### Which of the crystals that contain chlorine has the wanted minimum direct gap

This search looks among 14 crystals that contain chlorine for one with a minimum direct gap of 4.6 eV, within 0.2 eV. Candidates are calculated one by one with r2SCAN in VASP 6.6.1. These calculations start from structures relaxed with a different method, PBEsol. For each candidate, the known mean atomic mass is shown in the table.

| candidate | structure | mean atomic mass (u) |
|---|---|---|
| K4PCl | P-6m2 | 37 |
| LiInTl2Cl6 | P4/mmm | 74 |
| Cs2SnPbBr3Cl3 | Pmmm | 94 |
| Ba2IClF2 | P4mm | 79 |
| KCl | rock salt | 37 |
| BaCl2 | Pnma | 69 |
| LiAgCl2 | R3m | 46 |
| CaClF | P4/nmm | 32 |
| CuAgCl2 | R-3m | 61 |
| Cs2BrClO6 | Cm | 48 |
| LiTl2BiCl6 | P4/mmm | 84 |
| AgCl | wurtzite | 72 |
| MgCl2 | P6_3/mmc | 32 |
| RbClO4 | Cmcm | 31 |

Among crystals that contain chlorine, a higher mean atomic mass mostly goes with a smaller minimum direct gap. This follows from earlier results and guides the search.

We start with RbClO4, which gives 6.3 eV. The result is above the target. The next choice is Cs2BrClO6, with a higher mean atomic mass of 48 u. It gives 4.5 eV. This is the crystal we were looking for. No more candidates are needed.